This entry tracks a search over biaxial strain in the (001) plane for InCuSe2 (P-4m2). The target is a mean nearest-neighbour distance of 2.482 Å within 0.001 Å, and each run uses r2SCAN in GPAW. Of all possible settings, only -2, -1, 0, +1 and +2 % can be used in a run.

The search starts at 0 %, which gives 2.476 Å.

Current result is too low, and stretching a crystal usually moves its atoms apart. That points to +2 %, which comes out at 2.488 Å.

Drawing a straight line through the two latest results puts the target at about +1.0 %, so +1 % is used as the nearest available setting. Result: 2.482 Å.

This meets the tolerance. Search finished.